Screening crystals of four elements by maximum zone-centre phonon frequency without LO shift

The task is to find, among 11 crystals of four elements, one with a maximum zone-centre phonon frequency without LO shift of 570 cm⁻¹ within 20 cm⁻¹. Each candidate is calculated in turn with MACE-MPA-0 in MACE 0.3.16.

Known mean nearest-neighbour distances of the candidates, from earlier calculations, are listed below.

```
candidate   structure  mean nearest-neighbour distance (Å)
SiGeSn2S8        Cmm2                               2.3495
Ca2LiOsO6       Fm-3m                               2.0701
NbCrSiC          Pmm2                               2.2228
YScTa2O8           P2                               1.9790
LaLuAl2O6      P4/mmm                               2.0104
Sc2AlGaO6       P-6m2                               1.9564
Na2TaNbO6      P4/mmm                               2.1601
ZrHfNb2O8        Amm2                               2.0615
TiAlCoNi         P4mm                               2.5075
Ba2LaAu3O6     P4/mmm                               2.2598
Zn4HgSe2S3        R3m                               2.4146
```

Guide for the choice: in earlier results for crystals of four elements, the maximum zone-centre phonon frequency without LO shift is mostly lower where the mean nearest-neighbour distance is larger. First comes Ca2LiOsO6. Its maximum zone-centre phonon frequency without LO shift is 807 cm⁻¹. Too high. Next is Ba2LaAu3O6, chosen for its larger mean nearest-neighbour distance of 2.2598 Å, and it gives 565 cm⁻¹. Here the crystal meets the target of 570 cm⁻¹, and no further candidates need checking.